# Finding the strain along [010] under uniaxial stress that gives TaNbCN (Pmm2) a set Fermi velocity

At which strain along [010] under uniaxial stress would the Fermi velocity of TaNbCN (Pmm2) come to 3.529 ×10⁵ m/s, within 0.005 ×10⁵ m/s? We answered this with PBE runs in FLEUR. All structures had first been relaxed with r2SCAN. The search was limited to the settings for which runs were possible, namely 0, +1, +2 and +3 %.

The first run, at +1 %, gave 3.608 ×10⁵ m/s.
The result exceeded the target. To find the direction, a second run followed at +2 %, which gave 3.579 ×10⁵ m/s.
Following a straight line through the previous two runs to about +3.7 %, we ran at the nearest setting, +3 %, and obtained 3.530 ×10⁵ m/s.
This met the target of 3.529 ×10⁵ m/s within the tolerance after three runs in total.

All runs are collected in the following table in the order they were carried out.

| strain (%) | mean Fermi velocity (×10⁵ m/s) |
|---|---|
| 1 | 3.608 |
| 2 | 3.579 |
| 3 | 3.530 |